Among 10 crystals that contain cobalt, which has a density of states near the Fermi level of 1.187 states/eV per atom, within 0.050 states/eV per atom? We calculate the density of states near the Fermi level for one candidate after another with PW91 in SIESTA.

Each candidate's mean atomic mass, known in advance, is given below.

```
candidate   structure  mean atomic mass (u)
Nb2AlCo         F-43m                    68
Co2NiIr          Pmmm                    92
AlCo        CsCl type                    43
CoNiGe2        Pmn2_1                    66
CoPd             R-3m                    83
TiTaAlCo         Pmmm                    79
CoNiSi4          R-3m                    38
TiCo2IrSi4         Pm                    59
CoPt        CsCl type                   127
ZrCoSi2Ge2        R3m                    59
```

The choice is guided by a trend seen in earlier results for crystals that contain cobalt: a higher mean atomic mass mostly comes with a higher density of states near the Fermi level.

We begin with CoPt and obtain 1.670 states/eV per atom. This result is too high. A crystal with a lower mean atomic mass is tried next. That is Co2NiIr, with a mean atomic mass of 92 u. It gives 1.497 states/eV per atom. The result exceeds the target. We therefore choose TiTaAlCo, whose mean atomic mass is lower (79 u), and obtain 1.043 states/eV per atom. A straight line through the last two results puts the target at a mean atomic mass of about 83 u. Of the remaining candidates, CoPd comes nearest (83 u). It gives 1.147 states/eV per atom. Since this agrees with the target 1.187 states/eV per atom, the crystal sought has been found.